Finding the pressure that gives SiSn (wurtzite) a prescribed lattice parameter c

The question to be answered is at which pressure the lattice parameter c of SiSn (wurtzite) reaches 6.9309 Å, within 0.0060 Å. It is answered by calculations with PBEsol in VASP. It is assumed that runs are possible at 0, 1, 2 and 4 GPa and at no other settings.

First, the calculation is carried out at 0 GPa. The result is 6.9619 Å. The next setting is fixed by the observation that pressure usually shortens the lattice parameters. As the present value is too high, the run is made at 1 GPa. It gives 6.9268 Å.

The required value, 6.9309 Å, is reproduced within the tolerance, and the search is concluded. From interpolation between the runs, the setting for exactly 6.9309 Å is estimated to be about 0.88 GPa.